Question: which pressure gives Co2NiPtSi4 (Pm) a lattice parameter b of 3.302 Å, to within 0.002 Å? Runs with CP2K 2026.2 at the PBE level settle it. The possible settings are 0, 1.5, 3, 4.5 and 6 GPa, and no others.

Starting at 0 GPa, we obtain 3.345 Å. So far the result is too high, and pressure usually shortens the lattice parameters. The search therefore moves to 3 GPa, with 3.321 Å.

From a straight line through the last two runs, the estimate is 5.4 GPa. The run at 6 GPa, nearest to it, gives 3.297 Å. As the target falls between the results for 3 GPa and 6 GPa, the run at 4.5 GPa is next, with 3.309 Å. No available setting reaches 3.302 Å within tolerance. It lies between the results for the neighbours 4.5 GPa and 6 GPa, of which 6 GPa is closer, with 3.297 Å. A straight line between them gives about 5.4 GPa.